**Value of thickness of a hydrogen-capped film with (10-10) faces giving a required ionisation energy for SiC (wurtzite)**

Runs with LDA in CP2K 2026.2 determine at which thickness of a hydrogen-capped film with (10-10) faces the ionisation energy of SiC (wurtzite) comes to 4.91 eV, within 0.01 eV. No settings other than 5.4, 8, 10.7 and 13.4 Å are available for runs.

The first run, at 5.4 Å, gives 5.02 eV. The result of the first run, made at an end of the range, is too high. Only settings on one side are left, and 8 Å comes next, giving 4.94 eV. Right direction, too short a step. The next run, at 10.7 Å, gives 4.91 eV. That is close enough to the target, so the search stops here.